### Candidates with a given band gap from crystals of space group C2 that contain oxygen

Using r2SCAN in VASP, the band gap is calculated candidate by candidate until one of the 10 crystals of space group C2 that contain oxygen comes within 0.10 eV of 4.27 eV. Before these calculations, the crystal structures had been relaxed with PBE.

The mean atomic mass is already known for every candidate and is listed below.

```
candidate,mean atomic mass (u)
TiSi2O6,22.2
Mg2Te3C2O3,50.3
ZrSiO4,30.6
CdGe2SnO7,44.4
SiGe3O8,31.2
ZrSi2O6,27.0
Mg2Se3C2O3,35.8
NaYC2O6,23.2
YAlSi2O7,25.8
HfSi2O6,36.7
```

Earlier results for crystals of space group C2 that contain oxygen show that those with a higher mean atomic mass mostly have a smaller band gap. This guides the choice of candidates. Starting with ZrSi2O6, the calculation gives 5.69 eV. Too high. The search turns to Mg2Se3C2O3, whose mean atomic mass of 35.8 u is higher, and finds 2.44 eV. By a linear estimate from the last two results, the target corresponds to a mean atomic mass of about 30.8 u. Among those left, ZrSiO4 is nearest with 30.6 u. It gives 5.43 eV. Drawing a straight line through the last two points, the target lies near a mean atomic mass of 32.6 u. The closest candidate left is SiGe3O8, at 31.2 u, with a result of 4.22 eV. That makes it the crystal sought, and the search stops after four runs.